# Which biaxial strain in the (11-20) plane gives BaAgBi (P6_3/mmc) the right strain normal to the plane

We want to find the biaxial strain in the (11-20) plane at which BaAgBi (P6_3/mmc) has a strain normal to the plane of −0.9 %, give or take 0.2 %. To get there, we run MACE-MPA-0 in MACE. Keep in mind that the choices are -3, -1.5, +1.5 and +3 %. We can't do a run at any other setting.

We start at −3 % and get 1.7 %.

So far the result is too high. The physics helps here: a crystal that is stretched in a plane usually gets thinner across it. Following that, we pick −1.5 %, which comes out at 0.9 %.

The linear estimate from the last two runs puts the target at about +1.9 %. At +1.5 %, the nearest option, we get −0.8 %.

This result meets the target within the tolerance, and with three runs made, we're finished.